Aim: find the biaxial strain in the (001) plane at which NbMoC2 (Pmm2) has a volume per atom of 10.871 Å³, within 0.010 Å³. Method: PBEsol, run in VASP 6.6.1. The choice is restricted to -0.5, 0, +0.5 and +1 %.

Starting at 0 %, the value comes out at 10.732 Å³. The value so far is too low. Since stretching a crystal usually gives it more volume, the next setting is +0.5 %, on the side this points to. It gives 10.801 Å³. A straight line through the last two runs reaches the target at about +1.01 %. The nearest available setting, +1 %, gives 10.870 Å³. That is within the tolerance, so the search ends here.